Search over pressure for Hf3Ti2Nb2C7 (Imm2). Goal: lattice parameter a 3.1611 Å ± 0.0040 Å. Each run uses PET-MAD-S 1.6 in UPET. The available settings are limited to 0, 5, 10 and 20 GPa.

The search begins at 0 GPa, with a result of 3.1830 Å. The result so far is too high, and pressure usually shortens the lattice parameters. This points to 5 GPa, which gives 3.1629 Å. This is within tolerance. The search ends.